**A target defect formation energy among carbon vacancies in crystals that contain carbon**

Below, 11 carbon vacancies in crystals that contain carbon are examined one at a time until one has a defect formation energy within 0.200 eV of 1.966 eV. Each defect formation energy is calculated with PBE in Quantum ESPRESSO 7.5.

We already have the maximum shift of a host atom of every candidate from earlier calculations. These values are:

| candidate | crystal structure | defect | max. shift of a host atom (Å) |
|---|---|---|---|
| In2CS | R3m | C vacancy, cell of 27 atoms | 0.733 |
| SiC | P3m1 | C vacancy (site 5 of 5), cell of 39 atoms | 0.049 |
| Ti4CN3 | R-3m | C vacancy, cell of 31 atoms | 0.084 |
| C | diamond | C vacancy, cell of 31 atoms | 0.119 |
| Ti2CN | R-3m | C vacancy, cell of 27 atoms | 0.114 |
| Si3Pb2C5 | C2 | C vacancy (site 2 of 3), cell of 29 atoms | 0.275 |
| Nb2C | CdI2 type | C vacancy, cell of 26 atoms | 0.062 |
| Si5PbC6 | P3m1 | C vacancy (site 1 of 6), cell of 35 atoms | 0.143 |
| Hf2TiCN2 | P3m1 | C vacancy, cell of 23 atoms | 0.121 |
| Ta4C3 | R3m | C vacancy (site 1 of 3), cell of 27 atoms | 0.050 |
| ZrC | rock salt | C vacancy, cell of 31 atoms | 0.082 |

Among carbon vacancies in crystals that contain carbon, a larger maximum shift of a host atom has mostly gone with a lower defect formation energy in earlier results. We use this to pick the next candidate.

The first candidate is the C vacancy in Ti2CN, whose defect formation energy comes out at 0.801 eV. The value lies below the target. The next candidate, the C vacancy in Ta4C3, has a smaller maximum shift of a host atom of 0.050 Å and yields 1.971 eV. The search therefore ends with this crystal.